The question is which strain along [001] under uniaxial stress brings the density of ZrNbO4 (P4/mmm) to 6.30 g/cm³, within 0.01 g/cm³. Calculations with PBE in VASP 6.6.1 answer it. The set of possible settings is limited to 0, +0.8, +1.6 and +2.4 %.

Starting at 0 % yields 6.36 g/cm³. The value so far is too high. It is known that stretching a crystal usually lowers its density. This points to +1.6 %. The run there gave 6.30 g/cm³. The result lies within the tolerance. No further runs are needed.